Tuning the mean nearest-neighbour distance of MgZnO2 (P3m1) by means of the share of Mg replaced by Cd

The aim here is to find the share of Mg replaced by Cd at which MgZnO2 (P3m1) has a mean nearest-neighbour distance of 2.00 Å, within 0.01 Å, using PBEsol calculations in VASP 6.6.1. Only the settings 0, 33.3, 66.7 and 100 % are available for runs in this workflow.

Starting at 100 % gives a value of 2.02 Å. The first run used a setting at the end of the available range, and its result was too high. Only settings on one side therefore remain, and the next to try is 66.7 %, which gives 2.00 Å. This lies within the tolerance, so the search ends.